At what strain along [001] under uniaxial stress does the Fermi velocity of AlAu2 (I4/mmm) reach 11.440 ×10⁵ m/s, within 0.040 ×10⁵ m/s? Calculations with revPBE in FLEUR are used to answer this. Before these calculations, all structures had been relaxed with PBEsol. The available settings are limited to -3, -2, -1 and 0 %.

A first calculation at 0 % gives 11.645 ×10⁵ m/s. With the extreme setting already giving too high a value, only settings in one direction are left to test. Next is −1 %, with a result of 11.510 ×10⁵ m/s.

The target is not yet reached in this direction. At −2 %, further on, the value is 11.328 ×10⁵ m/s. The search ends without a match. Settings −2 % and −1 % are neighbours and bracket 11.440 ×10⁵ m/s, yet both results fall outside the tolerance. The nearest result is 11.510 ×10⁵ m/s, from −1 %, and a straight line between the two gives the target at roughly −1.4 %.

The complete sequence of runs described above is given in the following table.

```
strain (%)  mean Fermi velocity (×10⁵ m/s)
0                                   11.645
−1                                  11.510
−2                                  11.328
```